We want to find the biaxial strain in its plane at which BiTeI (single layer) attains a mean nearest-neighbour distance of 3.1171 Å, to within 0.0010 Å. This is done with a series of calculations using r2SCAN in GPAW 26.7.0. The settings available for the runs are limited to -1, 0, +1 and +2 %.

We begin at 0 %, where the calculation yields 3.1247 Å. The result up to this point is too high. It is known that stretching a crystal usually moves its atoms apart, so the setting has to be shifted accordingly, and with -1 % the calculation gives 3.1166 Å. This meets the target of 3.1171 Å within the tolerance, and so the search is finished. By interpolating between the results, we estimate that 3.1171 Å exactly would correspond to about -0.94 %.